# Selecting from crystals that contain cadmium by band gap

Using PBE0@PBE in GPAW, we calculate the band gap of one candidate after another from 8 crystals that contain cadmium until one comes within 0.080 eV of 2.364 eV. All structures had first been relaxed with PBE, and the calculations were then done on them. As a guide, the table below shows the mean atomic mass of each candidate, known beforehand.

\begin{tabular}{lrr}
\hline
candidate & structure & mean atomic mass (u) \\
\hline
ZnCdSeS & Pmm2 & 72.2 \\
Mg9Zn2CdO12 & C2/m & 27.2 \\
ZnCd4Te5 & Imm2 & 115.3 \\
Mg5CdTe5Se & P31m & 79.2 \\
CdSnO3 & R-3 & 55.8 \\
ZnCd3HgTe5 & R3m & 124.1 \\
Zn3CdTe2SeS & Cm & 84.3 \\
ZnCd2HgSe4 & Cm & 100.8 \\
\hline
\end{tabular}

For crystals that contain cadmium, previous results indicate that the band gap is mostly smaller where the mean atomic mass is higher. The search makes use of this when choosing the next crystal.

First, Mg9Zn2CdO12 is calculated, giving 5.149 eV. Since the value exceeds the target, the next candidate should have a higher mean atomic mass. This is ZnCd2HgSe4, at 100.8 u, which yields 1.509 eV. From the last two results, a straight line suggests a mean atomic mass of about 83.5 u. The remaining candidate closest to this is Zn3CdTe2SeS (84.3 u), giving 2.129 eV. Assuming a straight line through the last two results gives an estimated mean atomic mass of 78.0 u. Of the candidates still open, Mg5CdTe5Se, with 79.2 u, is closest. It gives 3.422 eV. At this point the search stops. To fit, a crystal would need a mean atomic mass somewhere between 79.2 u and 84.3 u, as the rule behind the search and the values obtained so far suggest. None of the untried candidates has a mean atomic mass in that interval. The nearest value was 2.129 eV, for Zn3CdTe2SeS.